Finding a crystal with a given maximum atomic spin moment among films that contain nickel

The task is to find which of 12 films that contain nickel has a maximum atomic spin moment of 1.001 μB, within 0.100 μB. For this, the maximum atomic spin moment of one candidate after another is calculated with PBE, using FLEUR MaX-R8.1. For the relaxation of the crystal structures, which was done before these calculations, PBEsol had been used.

Earlier calculations have provided the density of states near the Fermi level of all candidates. They are collected in the following table.

\begin{tabular}{lrrr}
\hline
candidate & crystal structure & film & DOS within 0.2 eV of the Fermi level (states/eV per atom) \\
\hline
NiPtRh(0001) & – & 13 Å, Rh at the surface & 1.3 \\
NiPdPt(0001) & – & 13 Å, Pd at the surface & 1.5 \\
Ni3Pt(111) & Cu3Au type & 6.2 Å & 1.8 \\
Mn2Co3Ni3(111) & – & 8 Å, Co at the surface & 1.2 \\
FeNiPt2(110) & Pmmm & 8.6 Å & 1.1 \\
Ni2Cu(001) & – & 10 Å, Cu at the surface & 1.2 \\
NiPd(110) & P4/mmm & 11.3 Å & 1.6 \\
Ni2Pt(001) & – & 10 Å, Pt at the surface & 1.5 \\
CoNiRh2(100) & – & 8 Å, Ni at the surface & 1.5 \\
Co4Ni2Pd3(001) & – & 12 Å, Ni at the surface & 1.4 \\
MnNi(110) & CsCl type & 6.1 Å & 0.8 \\
Fe2Ni3Pd3(111) & – & 8 Å, Pd at the surface & 0.8 \\
\hline
\end{tabular}

Earlier results for films that contain nickel show that those with a higher density of states near the Fermi level mostly have a smaller maximum atomic spin moment. This is used to guide the choice of the next candidate. A value of 2.985 μB is obtained for Fe2Ni3Pd3(111), the first candidate. A higher density of states near the Fermi level should bring the value down, so NiPtRh(0001) is chosen, with 1.3 states/eV per atom. Its result is 0.976 μB. The target, 1.001 μB, is met within the tolerance, so the search ends with this crystal after two runs.